Selecting one of the crystals of space group Fmm2 by its mean nearest-neighbour distance

Which of 11 crystals of space group Fmm2 has a mean nearest-neighbour distance of 1.462 Å, within 0.030 Å? The mean nearest-neighbour distance is calculated for one candidate at a time with PET-MAD-S 1.6+D3(BJ) in UPET. The candidates and their known mean atomic mass are as follows:

```
candidate      mean atomic mass (u)
Ga6Cu2AsP3Te4                    76
Zn2GeSe2S2                       61
AlB6N7                           14
Zr2TiSnN4Cl4                     46
AlGaIn2As2P2                     67
Ga6Cu2As3PTe4                    82
ZrSi3O8                          25
AlGa3As2P2                       56
CdCu2GeTe4                      103
HfSi3O8                          33
ZnAl2P2I2                        62
```

Earlier results for crystals of space group Fmm2 show that a higher mean atomic mass mostly goes with a larger mean nearest-neighbour distance. This guides the choice among the candidates. HfSi3O8 goes first and gives 1.633 Å. This is above the target. A candidate with a lower mean atomic mass is needed, and ZrSi3O8 (25 u) is chosen. It gives 1.634 Å. This is a step away from the target, contrary to the rule of thumb. The mean atomic mass of ZrSi3O8 did not predict it well. The search continues. Being too high, the result led to the choice of AlB6N7, a crystal with a lower mean atomic mass of 14 u, which yielded 1.461 Å. This crystal matches the target. The search ends after three runs.